Search over uniaxial strain along x for a prescribed shortest interatomic distance in ZnGeP2 (chalcopyrite)

Target: a shortest interatomic distance of 2.309 Å (tolerance 0.001 Å) for ZnGeP2 (chalcopyrite), adjusted through the uniaxial strain along x. Method: LDA, the unnamed code. The computed settings are restricted to -3, -2.25, -1.5, -0.75 and 0 %.

The initial calculation at 0 % yields 2.317 Å. The result is too high. The side of the next step is fixed by the fact that stretching a crystal usually moves its atoms apart, and the run at -0.75 % gave 2.311 Å. The last step went in the right direction but not far enough, so the next run was made further on, at -2.25 %. It gives 2.299 Å. Since the results at -2.25 % and -0.75 % bracket the target, -1.5 % was chosen next. It gives 2.306 Å. Neither -1.5 % nor -0.75 %, which are neighbouring settings, gives a result within the tolerance of the target, although the target of 2.309 Å lies between their results. The closer of the two is -0.75 %, at 2.311 Å. The target would be reached at about -1.05 % on a straight line between them.

All runs are summarized in the table below, in the sequence in which they were carried out.

| strain (%) | shortest distance (Å) |
|---|---|
| 0 | 2.317 |
| -0.75 | 2.311 |
| -2.25 | 2.299 |
| -1.5 | 2.306 |